Matching a target maximum zone-centre phonon frequency without LO shift among crystals that contain sulfur

We search 16 crystals that contain sulfur for one with a maximum zone-centre phonon frequency without LO shift of 186.86 cm⁻¹ within 10.00 cm⁻¹, calculating the maximum zone-centre phonon frequency without LO shift with PBE in VASP for one candidate at a time. For each candidate, the mean nearest-neighbour distance is known from earlier calculations and appears in the table below.

<table>
<tr><th>candidate</th><th>mean nearest-neighbour distance (Å)</th></tr>
<tr><td>BaCdSO (R3m)</td><td>2.60</td></tr>
<tr><td>NiS (NiAs type)</td><td>2.38</td></tr>
<tr><td>InAgS2 (I-42d)</td><td>2.52</td></tr>
<tr><td>ZrSiS (P4/nmm)</td><td>2.62</td></tr>
<tr><td>Pb2SeS (P-4m2)</td><td>2.91</td></tr>
<tr><td>MgHg4S5 (R3m)</td><td>2.56</td></tr>
<tr><td>AlGaCu2S4 (I-4)</td><td>2.30</td></tr>
<tr><td>ZnS (P6_3mc)</td><td>2.36</td></tr>
<tr><td>La2Se2S (P-6m2)</td><td>2.92</td></tr>
<tr><td>Hg5Te2Se2S (R3m)</td><td>2.71</td></tr>
<tr><td>La2CdS4 (spinel)</td><td>2.71</td></tr>
<tr><td>ZnCd2HgS4 (P3m1)</td><td>2.49</td></tr>
<tr><td>ZnS2 (Pa-3)</td><td>2.23</td></tr>
<tr><td>CaTiSO2 (P3m1)</td><td>2.14</td></tr>
<tr><td>NaLiS (P6_3/mmc)</td><td>2.59</td></tr>
<tr><td>Li2S (antifluorite)</td><td>2.47</td></tr>
</table>

We rely on earlier results for crystals that contain sulfur, in which a larger mean nearest-neighbour distance mostly accompanies a lower maximum zone-centre phonon frequency without LO shift, to select among the candidates.

1. For Hg5Te2Se2S, the first candidate, we obtain a maximum zone-centre phonon frequency without LO shift of 229.05 cm⁻¹.
2. The value exceeds the target, and we choose Pb2SeS, whose mean nearest-neighbour distance is larger at 2.91 Å. It gives 190.20 cm⁻¹.

The result identifies this crystal as the one sought.